There are 9 crystals that contain titanium to choose from. We want one with a density of 5.27 g/cm³, give or take 0.30 g/cm³. We calculate one candidate at a time with PBEsol in GPAW.

The table below gives the known mean atomic mass of every candidate.

```
candidate   structure  mean atomic mass (u)
ZrTiSi2Ge2       F222                    57
Ti2CrSiC4        P3m1                    28
TiPt             Pmma                   121
TiGeSeO2         Pmm2                    46
TiCo6Mo        P4/mmm                    62
ZrTi2VSi4        Cmmm                    44
TiCo2Hg       Heusler                    92
TiCu6Mo          Pmm2                    66
TiTaAlC        P6_3mc                    67
```

Among crystals that contain titanium, a higher mean atomic mass mostly goes with a higher density. This is known from earlier results. It guided my choice.

The search begins with TiGeSeO2. Its density is 4.95 g/cm³.

The result is below the target. The next candidate should have a higher mean atomic mass. We choose TiCo6Mo, at 62 u. It gives 9.33 g/cm³.

This is too high. So we pick a crystal with a lower mean atomic mass: ZrTiSi2Ge2, with 57 u. It gives 5.94 g/cm³.

The search ends here without a match. From the results so far and the search rule, the wanted crystal should have a mean atomic mass between 46 u and 57 u. None of the untried candidates has a mean atomic mass in this range. The closest result was that of TiGeSeO2, with 4.95 g/cm³.